Selection by shear modulus among crystals of three elements

Among 10 crystals of three elements, a crystal with a shear modulus of 103.12 GPa is sought, within a tolerance of 3.00 GPa. Each candidate is calculated in turn, with PET-OMat-S in UPET.

From previous calculations, the following values of the mean nearest-neighbour distance are known for the candidates.

```
candidate,mean nearest-neighbour distance (Å)
Cu3PtSn4 (P2/m),2.65
Ni2RhRu (P3m1),2.53
Al3Ni4Ge (Im-3m),2.51
FeNi6Pt (Cmcm),2.50
TaMnP (P4/nmm),2.43
Ti2AlCu (P4mm),2.67
Mn4Sb3As (P-6m2),2.66
Ru4Si3Ge (Pm),2.46
HfCoNi (Imma),2.56
In4BSb5 (Cm),2.65
```

Among crystals of three elements, a larger mean nearest-neighbour distance has in earlier results mostly gone with a lower shear modulus, and the selection is made accordingly.

For FeNi6Pt, the first candidate, the calculation gave 87.87 GPa.

As the value is too low, the search moved to a smaller mean nearest-neighbour distance, choosing Ru4Si3Ge (2.46 Å). The calculation gave 96.97 GPa.

The straight line through the two latest results met the target at a mean nearest-neighbour distance of about 2.43 Å, and TaMnP, at 2.43 Å, was the nearest candidate left. It gave 103.97 GPa.

This identifies the crystal in question, and no further candidates were examined.